Here the search runs over 13 crystals that contain zinc: the aim is a formation energy of -0.6069 eV/atom, within 0.0700 eV/atom, and each candidate is calculated on its own with SevenNet-0+D3(BJ) in SevenNet 0.13.0. The mean atomic mass of each candidate is already known, and is listed below.

| candidate | structure | mean atomic mass (u) |
|---|---|---|
| Zn2HgSeS2 | Imm2 | 79.1 |
| ZnO | P4_2/mnm | 40.7 |
| ZnBe2Cd3O6 | P1 | 43.1 |
| Zn2SiO4 | I-42d | 31.8 |
| ZnBe2Cd3Te6 | P1 | 98.9 |
| MgZnIn4O8 | F-43m | 48.4 |
| Mg2Zn2SiGeO8 | Cm | 29.1 |
| Mg3Zn4CdO8 | Pm | 35.9 |
| Zn5Te2Se2S | R3m | 77.2 |
| ZnHg2Se3 | C2 | 117.2 |
| MgZnGe2O6 | R3 | 33.1 |
| Zn2PI | R3m | 72.2 |
| Mg3ZnCd2Se6 | P1 | 69.7 |

Among crystals that contain zinc, a higher mean atomic mass has usually gone hand in hand with a higher formation energy. That pattern steers the search.

The first candidate is Mg3ZnCd2Se6, with a formation energy of -0.9145 eV/atom. The result falls short, pointing to a crystal with a higher mean atomic mass. We take Zn5Te2Se2S, at 77.2 u, and obtain -0.5700 eV/atom. This is the crystal being sought, so the search ends here.